### Mean nearest-neighbour distance of Al2SbP (P3m1) as a function of biaxial strain in the (0001) plane

The biaxial strain in the (0001) plane giving Al2SbP (P3m1) a mean nearest-neighbour distance of 2.432 Å (within 0.003 Å) is sought. Each run uses PBEsol in GPAW 26.7.0. Runs are available only at -4.5, -3, -1.5 and 0 %.

The first calculation, at 0 %, gives 2.451 Å. Because stretching a crystal usually moves its atoms apart, a value that is too high calls for a step toward −1.5 %. Run at −1.5 %: 2.439 Å. From a linear fit to the last two runs, target near −2.4 %. Closest setting −3 % gives 2.426 Å. Neither −3 % nor −1.5 % gives a value within tolerance, although the target of 2.432 Å lies between the two results and no setting exists between them. −3 % is nearer, at 2.426 Å. Interpolated setting for the target: about −2.3 %.